We want an energy above the undeformed crystal of 8.8 meV/atom for Re (hcp), within 0.6 meV/atom. The setting to change is the shear strain ε_xz. All runs are PBE calculations in the unnamed plane-wave code. Only a fixed set of settings can be used. These are +0.29, +0.57, +0.86, +1.14, +1.43, +1.71 and +2 %.

The first setting is +1.14 %. It gives 3.9 meV/atom.

With the value too low, and knowing that the energy rises as the crystal is deformed further, we choose +1.43 %. This run gives 6.1 meV/atom.

The step helped, but too little. A run further on, at +1.71 %, gives 8.7 meV/atom.

The value matches 8.8 meV/atom within the tolerance, and no further run is needed.